Finding the biaxial strain in the (010) plane that gives YScAl2N4 (P2/m) its wanted mean nearest-neighbour distance

At which biaxial strain in the (010) plane does the mean nearest-neighbour distance of YScAl2N4 (P2/m) reach 2.09 Å, within 0.01 Å? Calculations with SevenNet-0+D3(BJ) in SevenNet 0.13.0 answer this. Only the settings -4.5, -3, -1.5 and 0 % are available for a run, and the search stays within them.

The search begins at 0 %, which gives 2.15 Å. At this point the value is too high. The next run uses -1.5 %, because stretching a crystal usually moves its atoms apart, and it gives 2.13 Å. A straight line through the last two runs reaches the target at about -4.5 %. The nearest available setting is -4.5 %, and it gives 2.05 Å. A linear estimate gives about -3.0 %. Since -3 % is the nearest available setting, we run it and get 2.09 Å. The result falls within the tolerance, which completes the search.